## Screening crystals that contain zinc by band gap

This entry follows a search among 10 crystals that contain zinc for a band gap of 1.08 eV, to within 0.07 eV. Each candidate was calculated in turn with r2SCAN in VASP. Structures were relaxed with PBEsol first, and the properties were then calculated on those fixed structures with a different method.

The mean atomic mass of every candidate is already known and is listed below.

```
candidate          mean atomic mass (u)
Mg3ZnSe4 (R-3m)                      57
ZnCd4Se2S3 (Imm2)                    77
CaZn5O6 (R3)                         39
Lu2ZnO4 (I4/mmm)                     68
ZnPb4Te3S2 (C2/m)                   134
ZnBi (Pbca)                         137
Zn4TeSe3 (P3m1)                      78
Mg4ZnSb (R-3m)                       47
HfZnGeSnO6 (R3)                      53
LaZn2Pt3 (Cmmm)                     142
```

Earlier data on crystals that contain zinc point the way here. Those with a higher mean atomic mass mostly show a smaller band gap.

First in line is HfZnGeSnO6. Its band gap is 2.29 eV. Above the target, so the search turns to a higher mean atomic mass. For ZnPb4Te3S2, with a mean atomic mass of 134 u, the result is 0.30 eV. That is too low, so a crystal with a lower mean atomic mass comes next: Zn4TeSe3, with a mean atomic mass of 78 u. It gives 1.12 eV. That matches the target of 1.08 eV, and the search ends with this crystal.